At which biaxial strain in the (0001) plane does the volume per atom of LaCl3 (P6_3/m) reach 25.94 Å³, within 0.07 Å³? We answer this with PET-OMat-S calculations in UPET. Runs can be carried out only at -4.5, -3, -1.5 and 0 %, with no intermediate settings.

Starting from 0 %, the calculation gives 27.30 Å³. −1.5 % is chosen next because the value is too high and stretching a crystal usually gives it more volume. This run gives 26.83 Å³. Linear estimation from the two latest runs gives about −4.3 %. The nearest available setting is −4.5 %, which returns 25.90 Å³. The search is complete after three runs, since this value matches the target within the tolerance.

The table below summarizes every run in chronological order.

```
strain (%)  volume per atom (Å³)
0                          27.30
−1.5                       26.83
−4.5                       25.90
```